Among 8 crystals that contain chromium, which one has a mean nearest-neighbour distance of 2.039 Å to within 0.020 Å? I find out by calculating candidates one by one with PBE, in VASP.

For every candidate I already have the mean atomic mass, as the following table shows.

```
candidate  structure  mean atomic mass (u)
CrMoO6        P4/mmm                  30.5
TiCrCo4        F-43m                  55.9
TiCrO4          Cmmm                  27.3
Cr3NiO6           R3                  31.1
Ta2CrC3         Immm                  75.0
CsCr2O6        Fd-3m                  37.0
ScCrB4          Pmmm                  23.4
Cr2CuSe4      spinel                  69.1
```

Among crystals that contain chromium, a higher mean atomic mass has mostly gone with a larger mean nearest-neighbour distance in earlier results. I let this guide which candidate to try.

For CrMoO6, the first candidate, the result is 1.834 Å.

To bring the value up I take TiCrCo4, whose mean atomic mass of 55.9 u is higher. It yields 2.468 Å.

A linear estimate from the last two results places the target near a mean atomic mass of 38.7 u. The closest remaining candidate is CsCr2O6 (37.0 u). It gives 1.978 Å.

After three runs, I have not found a suitable crystal. The results and the search rule place the mean atomic mass of the wanted crystal between 37.0 u and 55.9 u, and no candidate left untried lies in that interval. The nearest value I obtained was 1.978 Å, for CsCr2O6.